### Setting the minimum direct gap of MgTe (P4_2/mnm) by pressure

For MgTe (P4_2/mnm), the pressure is sought that brings the minimum direct gap to 4.156 eV, within 0.007 eV, using G0W0@r2SCAN calculations in VASP. Before these calculations, all structures had been relaxed with r2SCAN. Only the settings 0, 0.5, 1 and 1.5 GPa can be computed.

The first run, at 0 GPa, gives 4.057 eV.
Starting from an end of the range gave a value that was too low. All remaining settings lie on one side, and 1 GPa is next. The result is 4.154 eV.
The result lies close enough to 4.156 eV, within the tolerance, and the search is complete.